This section finds the pressure giving InCuC2O6 (R-3) a volume per atom of 10.55 Å³, within 0.03 Å³, using PET-OMat-S calculations in UPET. Calculations are available only at 0, 1.5, 3 and 4.5 GPa.

Run 1: 4.5 GPa, result 10.35 Å³. The current value is too low. Since pressure lowers the volume per atom, the next setting is 1.5 GPa, which gives 10.73 Å³. Fitting a straight line to the last two results puts the target near 2.9 GPa. The run at 3 GPa, the closest available setting, gives 10.54 Å³. The result matches 10.55 Å³ within the tolerance. The search ends after three runs.